Our task concerns HfTi3N4 (C2/m). We look for the biaxial strain in the (001) plane at which its volume per atom is 10.52 Å³, within 0.03 Å³. The calculations use r2SCAN and run in VASP 6.6.1. Only the following settings can be chosen for a run: 0, +1.5, +3 and +4.5 %.

At 0 %, the first calculation yields 10.09 Å³. The current value is too low. Here the physics helps, since stretching a crystal usually gives it more volume. The next setting is therefore +1.5 %. It gives 10.30 Å³. From the last two runs, a linear estimate gives about +3.1 %. The nearest available setting is +3 %. It yields 10.51 Å³. This value lies within the tolerance. The search ends after three runs.